**Pressure needed to reach a target density in KHF2 (I4/mcm)**

We look for the pressure at which the density of KHF2 (I4/mcm) equals 2.780 g/cm³, allowing a tolerance of 0.040 g/cm³. The answer comes from calculations with PBEsol in Quantum ESPRESSO. Keep in mind that runs exist only for 0, 4, 8 and 16 GPa, so the answer must be one of these settings.

The first run, at 16 GPa, gives 3.195 g/cm³. The value so far is too high. Since pressure raises the density, the next setting to try is 8 GPa, which gives 2.905 g/cm³. A linear estimate from the last two results puts the target near 4.6 GPa. We run the closest available setting, 4 GPa, and obtain 2.712 g/cm³. The search ends without a match. Settings 4 GPa and 8 GPa sit next to each other and their results enclose 2.780 g/cm³, yet both fall outside the tolerance. The best available choice is 4 GPa, giving 2.712 g/cm³, and a straight line between the two results would reach the target near 5.4 GPa.

The following table gathers the runs from the text above, kept in the order in which they were done.

```
pressure (GPa)  density (g/cm³)
16                        3.195
8                         2.905
4                         2.712
```